Question: which biaxial strain in the (001) plane gives AlAs (rock salt) an in-plane stress of 4.7 GPa, within 0.6 GPa? It is answered by runs with PET-OMAD-S in UPET 0.3.1. Only the following settings are available: -3, -1.5, +1.5 and +3 %.

Run one is made at −3 % and gives −7.6 GPa. Next step: −1.5 %, chosen because the value is too low and more stretching needs more tensile stress. This run gives −3.5 GPa. A straight line through the last two runs reaches the target at about +1.5 %. The nearest available setting is +1.5 %, which gives 2.7 GPa. By a linear estimate from the last two runs, the target lies near +2.5 %. The closest setting available, +3 %, gives 4.9 GPa. That result is close enough to the target of 4.7 GPa, and the search stops after four runs.

Below is a summary of all runs, kept in the order in which they were performed.

| strain (%) | in-plane stress (GPa) |
|---|---|
| −3 | −7.6 |
| −1.5 | −3.5 |
| 1.5 | 2.7 |
| 3 | 4.9 |